At what biaxial strain in the (001) plane does the maximum zone-centre phonon frequency without LO shift of Cu2ZnSnS4 (I-4) reach 321 cm⁻¹, within 1 cm⁻¹? We answer this with PET-OMAD-S calculations in UPET 0.3.1. The settings open to us are limited to 0, +1.2, +2.4 and +3.6 %.

At 0 % the result is 334 cm⁻¹.

Starting from an extreme setting gave a value above the target. That leaves only the settings on one side, and +1.2 % comes next, at 329 cm⁻¹.

The last two points, joined by a straight line, meet the target at about +3.1 %. We used +3.6 %, the nearest setting, which gives 320 cm⁻¹.

That meets the tolerance, and the search finishes after three runs.